The target is a lattice parameter a of 6.606 Å (within 0.005 Å) for Si (Ia-3). Calculations with SCC-DFTB in DFTB+ 25.1 locate the required pressure. Runs are available at 0, 1.5, 3 and 4.5 GPa and at no intermediate values.

We start at 0 GPa and obtain 6.666 Å. The value so far is too high. Since pressure usually shortens the lattice parameters, the next run uses 3 GPa and gives 6.604 Å. Reaching 6.604 Å at 3 GPa, the calculation meets the target.